**Identifying a crystal with a given minimum optical phonon frequency among crystals of space group Pmm2 that contain aluminium**

We search 14 crystals of space group Pmm2 that contain aluminium for one with a minimum optical phonon frequency of 140.46 cm⁻¹ within 4.00 cm⁻¹, calculating minimum optical phonon frequency with PET-OMAD-S in UPET for one candidate at a time. Earlier calculations give the bulk modulus of each candidate:

```
candidate    bulk modulus (GPa)
AlGa3SbP3                    70
Al4SbAs2P                    66
AlGaBiAs                     51
AlIn3Sb3P                    47
Ti2Al5W                     123
AlGa3Sb2As2                  55
Al2In2Sb3As                  49
Lu2Al3In3                    69
AlGa3Sb2P2                   62
Ti2TaAl5                    116
AlCu6Ge                     132
AlCu6Pb                     111
AlGa3Sb2N2                   76
Al3Ga3P5N                    90
```

For crystals of space group Pmm2 that contain aluminium, a higher minimum optical phonon frequency is mostly found together with a higher bulk modulus, according to earlier results. Candidates are chosen accordingly.

Starting with AlGaBiAs, the minimum optical phonon frequency is 53.29 cm⁻¹.

The last value lies below the target. Moving to a higher bulk modulus, Ti2Al5W (123 GPa) is calculated, and 139.88 cm⁻¹ is obtained.

The crystal therefore matches the target of 140.46 cm⁻¹ within tolerance, after two runs.